**Data on Ni2PtSi3Ge3 (Amm2): pressure and the resulting lattice parameter b**

At which pressure does the lattice parameter b of Ni2PtSi3Ge3 (Amm2) come to 10.296 Å, within 0.009 Å? Calculations with r2SCAN in VASP are used to answer this. Calculations are available only at the following settings: 0, 4, 8, 12 and 16 GPa.

A first calculation at 0 GPa gives 10.645 Å.

The next run uses 8 GPa and gives 10.407 Å. This choice follows from the value so far being too high, since pressure usually shortens the lattice parameters.

A linear estimate from the last two runs puts the target at about 11.7 GPa. The closest setting available is 12 GPa, and it gives 10.321 Å.

The step was in the right direction but fell short. A run further on, at 16 GPa, yields 10.277 Å.

Neither 12 GPa nor 16 GPa, which are neighbouring settings, gives a result within the tolerance, although the target of 10.296 Å lies between their values. The better of the pair is 16 GPa, giving 10.277 Å. Interpolating linearly, the target would be met at about 14.3 GPa.